### A crystal with a set volume per atom, chosen from crystals of space group I4_1/amd

Among 12 crystals of space group I4_1/amd, the aim is to find a crystal with a volume per atom of 14.57 Å³, within 0.60 Å³. The calculations use LDA in the unnamed plane-wave code and treat one candidate at a time.

Each candidate's mean atomic mass is known beforehand and is shown in the following table.

| candidate | mean atomic mass (u) |
|---|---|
| K | 39 |
| TiO2 | 27 |
| PbO2 | 80 |
| Sn | 119 |
| Si | 28 |
| As2Se | 76 |
| C | 12 |
| As2Te | 92 |
| LaSi2 | 65 |
| Ge | 73 |
| CaC4O4 | 17 |
| ZrN2 | 40 |

Among crystals of space group I4_1/amd, a higher mean atomic mass has mostly gone with a larger volume per atom in earlier results, and the search uses this as a guide.

The first candidate is PbO2, and its volume per atom comes out as 15.66 Å³. The result lies above the target. The next candidate therefore has a lower mean atomic mass: As2Se, at 76 u, which gives 20.59 Å³. The result for As2Se moved away from the target, against the rule of thumb, so the mean atomic mass is not all that counts. The search continues. With the value too high, a candidate with a lower mean atomic mass follows. LaSi2, whose mean atomic mass is 65 u, gives 20.59 Å³. With the value too high, a candidate with a lower mean atomic mass follows. ZrN2, whose mean atomic mass is 40 u, gives 14.74 Å³. The crystal therefore meets the condition, and no further candidates need to be checked.